To find the pressure giving LuH2 (fluorite) a volume per atom of 9.42 Å³ (tolerance 0.06 Å³), a series of LDA calculations was run in VASP. Calculations are available only at the following settings: 0, 2, 4 and 8 GPa.

The search starts at 0 GPa, with a result of 9.93 Å³. Given that the present value is too high and that pressure lowers the volume per atom, the appropriate next setting is 4 GPa. It gives 9.58 Å³.

The change was in the right direction but too small. A run further on, at 8 GPa, yields 9.28 Å³. The search ends without a match. Between the adjacent settings 4 GPa and 8 GPa the result crosses the target of 9.42 Å³, yet both results lie outside the tolerance. Best result: 9.28 Å³, at 8 GPa. Estimated setting for 9.42 Å³ by linear interpolation: about 6.1 GPa.